To find which of 9 films that contain cadmium reaches an ionisation energy of 3.706 eV, to within 0.200 eV, the candidates go through PBE calculations in Quantum ESPRESSO 7.5 one at a time.

The table shows the band gap for every candidate, taken from earlier calculations.

```
candidate          crystal structure                     film  band gap (eV)
CaCdF4(101)                   P4/mmm                    6.4 Å           4.21
ZnCdTe2(11-20)                   R3m                    6.8 Å           1.56
Cd3Cl2F4(111)                      –  10 Å, Cl at the surface           2.83
Zn4CdTe2S3(11-20)                R3m                    4.1 Å           2.50
SrMgCdP2(0001)                     –  15 Å, Mg at the surface           1.09
Li2CdSiGe2(11-20)                R3m                    4.3 Å           0.45
CaCdAsCl(11-20)                P-6m2                    9.3 Å           1.52
Cd2HgSeS2(11-20)                P3m1                    8.6 Å           1.18
Cd3TeSeS(010)                   Imm2                    4.4 Å           1.62
```

Within films that contain cadmium, earlier results link a larger band gap to a higher ionisation energy in most cases. That link steers the choice.

We begin with CaCdAsCl(11-20). Its ionisation energy comes out as 4.511 eV. The value is above the target, so the next choice is SrMgCdP2(0001), with a smaller band gap of 1.09 eV, and it gives 3.829 eV. The value lies within the tolerance, which makes this crystal the answer to the search.